LaClO (P4/nmm): steering its strain normal to the plane with the biaxial strain in the (001) plane

Calculations with AM05 in SIESTA 5.4.2 are used to find the biaxial strain in the (001) plane at which the strain normal to the plane of LaClO (P4/nmm) comes to 1.72 %, within 0.30 %. The available runs cover -3, -1.5, +1.5 and +3 % and nothing in between.

We start at +1.5 % and obtain -1.59 %. The value so far is too low. Since a crystal that is stretched in a plane usually gets thinner across it, the next setting to try is -1.5 %, which gives 1.81 %. The value meets the target of 1.72 % within the tolerance. The search is complete after two runs.